**Finding the strain along [100] under uniaxial stress that gives GaS (Pnnm) a target volume per atom**

Target: a volume per atom of 23.558 Å³ for GaS (Pnnm), within 0.020 Å³. I vary the strain along [100] under uniaxial stress and calculate with SevenNet-l3i5, using SevenNet. My choice is limited to -1, 0, +1 and +2 %.

I start at 0 %. It gives 23.664 Å³. The value so far is too high. Since stretching a crystal usually gives it more volume, I moved to -1 %, which gave 23.552 Å³.

This result is within the tolerance, so no further runs are needed. An interpolation between runs puts 23.558 Å³ at about -0.95 %.